Here we go through 14 crystals that contain oxygen, calculating the Young's modulus of one at a time with SevenNet-l3i5 in SevenNet 0.13.0, until one reaches 224.8 GPa within 7.0 GPa. The table below lists the formation energy of each candidate, taken from earlier calculations.

```
candidate	formation energy (eV/atom)
MgZn2Cd3O6 (Cm)	-1.3988
Zn3AlGa2In3O12 (Cm)	-1.7746
Ba3MgP2O (P4/mmm)	-1.2649
Al2CuAgO4 (P-6m2)	-2.0167
AlGaIn2S5O (Cm)	-0.8053
LaTeO (Cmce)	-2.4632
Al4CdSnO8 (F-43m)	-2.3405
AlGaCu2O4 (P312)	-1.7030
Ca2ZrTiO6 (P4/mmm)	-3.0495
Li2NbAsO6 (R3)	-1.9642
Sr3ZrRuO7 (I4mm)	-2.5146
ZrHf3O8 (C2/c)	-3.4512
BaSr2Ti3O9 (P-3m1)	-3.1192
Sr4Al6O13 (I-43m)	-3.0291
```

For crystals that contain oxygen, earlier results suggest that as the formation energy rises, the Young's modulus tends to fall. That helps in choosing which candidate to try.

1. Our first choice is Zn3AlGa2In3O12, with a result of 150.8 GPa.
2. Since the value is too low, we move to Sr3ZrRuO7, which has a lower formation energy (-2.5146 eV/atom). The result is 168.4 GPa.
3. The result is below the target. Next is BaSr2Ti3O9, with a lower formation energy of -3.1192 eV/atom, which gives 246.9 GPa.
4. Linear estimation from the last two results points to a formation energy of about -2.9490 eV/atom. Next is Sr4Al6O13, closest at -3.0291 eV/atom, giving 81.0 GPa.
5. That falls short. A crystal with a lower formation energy is next, namely Ca2ZrTiO6 at -3.0495 eV/atom, giving 222.0 GPa.

This is the crystal we were after, which ends the search after five runs.